### Finding the strain along [0001] under uniaxial stress that gives ZnS (P6_3mc) a chosen maximum zone-centre phonon frequency without LO shift

The question for ZnS (P6_3mc) is at which strain along [0001] under uniaxial stress its maximum zone-centre phonon frequency without LO shift reaches 308.9 cm⁻¹, within 0.9 cm⁻¹. We answer it with PBE calculations in the unnamed code. The calculations can only be run at the following settings: 0, +1.5, +3 and +4.5 %.

We start at 0 % and obtain 326.1 cm⁻¹. Since the first run, made at the end of the range, gave a value that was too high, every setting that could lower it lies on the same side. We take +3 % next and find 315.1 cm⁻¹. A straight line through the last two runs reaches the target at about +4.7 %. The nearest setting available is +4.5 %, which gives 308.4 cm⁻¹. This result is close enough to the target of 308.9 cm⁻¹, and the search stops after three runs.